Finding a crystal among crystals of space group Cmmm that has the wanted net spin moment per atom

We looked for a crystal with a net spin moment per atom of 0.29 μB, give or take 0.07 μB, among 17 crystals of space group Cmmm. Candidates were calculated one by one with PBEsol in GPAW.

The density of states near the Fermi level of every candidate is already known from earlier calculations:

```
candidate  DOS within 0.2 eV of the Fermi level (states/eV per atom)
NbCrTe4                                                        0.700
Fe2CoAg                                                        0.576
RhMoS2O2                                                       0.533
Fe3Ni                                                          1.116
Mn3Co2Ni                                                       0.822
MnCo2Pt5                                                       1.053
MoTeO4                                                         0.282
FeNiF4                                                         0.627
MnW                                                            0.886
AlGaFe4B4                                                      0.477
FeSnH2                                                         0.669
Hf2TiVN4                                                       0.406
Co3Pd                                                          1.178
Co2NiPd                                                        1.128
Co2NiRh                                                        1.236
MnCo                                                           1.564
NiCuCl4                                                        0.590
```

The choice is guided by earlier results for crystals of space group Cmmm, where the net spin moment per atom is mostly larger when the density of states near the Fermi level is higher. A first calculation for MnCo gives a net spin moment per atom of 1.62 μB. Since that is too high, we pick Mn3Co2Ni, whose density of states near the Fermi level is lower at 0.822 states/eV per atom. Its result is 2.11 μB. Mn3Co2Ni didn't behave as the rule of thumb suggests, and the result drifted from the target. Other factors besides the density of states near the Fermi level matter here, and we keep going. Since that is too high, we pick MoTeO4, whose density of states near the Fermi level is lower at 0.282 states/eV per atom. Its result is 0.33 μB. MoTeO4 meets the target with 0.33 μB, after three runs.